For TaC (rock salt), the question is which pressure brings the product of resistivity and mean free path to 6.95 ×10⁻¹⁶ Ω m², within 0.01 ×10⁻¹⁶ Ω m². This is answered by calculations with PBE in Quantum ESPRESSO. Runs are limited to 0, 2.5, 5, 7.5 and 10 GPa, and no intermediate settings are available.

The first run, at 10 GPa, gives 6.91 ×10⁻¹⁶ Ω m².

A value that is too low at the outermost setting leaves only one direction for the search. The next run therefore used 7.5 GPa, and the value obtained was 6.95 ×10⁻¹⁶ Ω m².

With this, the target of 6.95 ×10⁻¹⁶ Ω m² is met within the tolerance, and the search stops here.